### Target volume per atom for In2SiGeO7 (Cm): scan of strain along [001] under uniaxial stress

Calculations with MACE-MPA-0 in MACE determine the strain along [001] under uniaxial stress that brings the volume per atom of In2SiGeO7 (Cm) to 12.995 Å³ within 0.006 Å³. The available settings are limited to -1.6, -0.8, 0, +0.8 and +1.6 %.

Run 1 at 0 %: 12.949 Å³.

As stretching a crystal usually gives it more volume, a value that is too low points to +0.8 %. That run gives 12.982 Å³.

The step helped but not enough. Continuing to +1.6 % gives 13.014 Å³.

No setting meets the target of 12.995 Å³. The neighbouring settings +0.8 % and +1.6 % bracket it, but neither is within tolerance. Closest is +0.8 % with 12.982 Å³. A linear interpolation reaches the target at about +1.12 %.